**Adjustment of the volume per atom of NbAlRu2 (Heusler) by variation of the pressure**

It is to be determined at which pressure a volume per atom of 13.68 Å³ ± 0.03 Å³ is obtained for NbAlRu2 (Heusler). PET-OMAD-S calculations are run in UPET for this. No settings other than 0, 3, 6, 9 and 12 GPa are accessible for the runs.

The search is started at 0 GPa, where 14.35 Å³ results. It is known that pressure lowers the volume per atom. With the current value too high, the search was therefore moved to 6 GPa, which gave 14.00 Å³. The linear estimate from the last two runs is about 11.5 GPa. At 12 GPa, the closest setting available, 13.69 Å³ is obtained. This result is accepted, as it falls within the tolerance of the target. The search required three runs.

All runs described above are listed in the table below, in the order in which they were carried out.

| pressure (GPa) | volume per atom (Å³) |
|---|---|
| 0 | 14.35 |
| 6 | 14.00 |
| 12 | 13.69 |